# Selection from crystals of space group Cmmm by longitudinal speed of sound

Calculations with PET-OMAD-S in UPET are performed on one candidate at a time to find which of 13 crystals of space group Cmmm has a longitudinal speed of sound of 8.373 km/s, within 0.100 km/s. The following table gives the mean atomic mass of every candidate, which is known in advance.

```
candidate    mean atomic mass (u)
TaMo3                         117
Ga2Tl2Te3Se                   126
TiVSi2                         39
ScZrCo4Si4                     48
Y2Sc4AlGaN8                    35
Si2GeSnO8                      31
IrWO4                          73
Si2SnPbO8                      43
Zr4C3O                         52
HfSi2SnO8                      40
NbMo3                          95
TaMo                          138
VMo3                           85
```

For crystals of space group Cmmm, it is known from earlier results that the longitudinal speed of sound is mostly lower where the mean atomic mass is higher. This relation served as a guide in the search. The first crystal examined is NbMo3, and its longitudinal speed of sound is 5.808 km/s. The value is too low, and TiVSi2, having a lower mean atomic mass of 39 u, is therefore examined. It gives 6.923 km/s. This result is too low, so a crystal with a lower mean atomic mass is taken next: Si2GeSnO8, with a mean atomic mass of 31 u. It gives 8.820 km/s. The last two results, joined by a straight line, indicate a mean atomic mass of approximately 33 u. The candidate closest to this, Y2Sc4AlGaN8 (35 u), gives 8.365 km/s. This crystal is therefore the one that was sought, and the search was concluded after four runs.